We want to find, among 10 crystals that contain phosphorus, one whose heat capacity at 300 K is 24.62 J/(K·mol of atoms) to within 0.30 J/(K·mol of atoms). Each candidate is calculated in turn with PET-OMAD-S in UPET 0.3.1.

Below is the volume per atom of every candidate as obtained in earlier calculations.

<table>
<tr><th>candidate</th><th>structure</th><th>volume per atom (Å³)</th></tr>
<tr><td>NaSnP</td><td>P6_3mc</td><td>24.997</td></tr>
<tr><td>GaAlP2</td><td>P-4m2</td><td>20.294</td></tr>
<tr><td>GaIn2P3</td><td>P3m1</td><td>23.645</td></tr>
<tr><td>Al3PN2</td><td>I-4m2</td><td>13.204</td></tr>
<tr><td>AlGa2SbP2</td><td>P3m1</td><td>22.749</td></tr>
<tr><td>AlGa2P3</td><td>I-4m2</td><td>20.228</td></tr>
<tr><td>ScPO4</td><td>I4_1/amd</td><td>10.465</td></tr>
<tr><td>TaNb3P4</td><td>C2</td><td>15.540</td></tr>
<tr><td>GaIn3As3P</td><td>R3m</td><td>26.180</td></tr>
<tr><td>K4HgP2</td><td>R-3m</td><td>34.729</td></tr>
</table>

Earlier results for crystals that contain phosphorus show that those with a larger volume per atom mostly have a higher heat capacity at 300 K, and this guides which candidate to try next.

1. For GaIn2P3, the first candidate, the calculation yields 22.49 J/(K·mol of atoms).
2. Below target. A candidate with a larger volume per atom is taken: GaIn3As3P, volume per atom = 26.180 Å³, giving 23.57 J/(K·mol of atoms).
3. Because the result is too low, we choose K4HgP2 next, whose volume per atom of 34.729 Å³ is larger. Its value is 24.98 J/(K·mol of atoms).

The search is closed without a match. In the course of three runs, the computed results and the search rule together indicated that the crystal we want should have a volume per atom between 26.180 Å³ and 34.729 Å³, yet none of the candidates still left to try has a volume per atom in that span. The closest we came was with K4HgP2, at 24.98 J/(K·mol of atoms).